We ask at which strain along [110] under uniaxial stress the uniaxial stress of BaCu2S2 (I4/mmm) reaches 1.1 GPa, within 0.1 GPa, and answer with vdW-DF-cx calculations in SIESTA 5.4.2. Here the calculation accepts only a few settings, namely -1.5, -0.75, +0.75 and +1.5 %.

A first calculation at +0.75 % gives 0.7 GPa.

The value so far is too low. Since more stretching needs more tensile stress, we move to +1.5 %, which gives 1.1 GPa.

The result matches 1.1 GPa within the tolerance, which ends the search.